### Target film height of WPCl (single layer) and the corresponding biaxial strain in its plane

Calculations with PBE in SIESTA were used to find the biaxial strain in its plane at which WPCl (single layer) attains a film height of 3.36 Å, within 0.01 Å. No settings other than 0, +1, +2 and +4 % can be used in the calculations.

Initially, a value of 3.39 Å was obtained at 0 %. With the first run placed at the end of the range and its value found to be too high, the settings on one side were excluded. The calculation at +1 % followed and gave 3.36 Å. This lies within the tolerance, and the search was ended after two runs.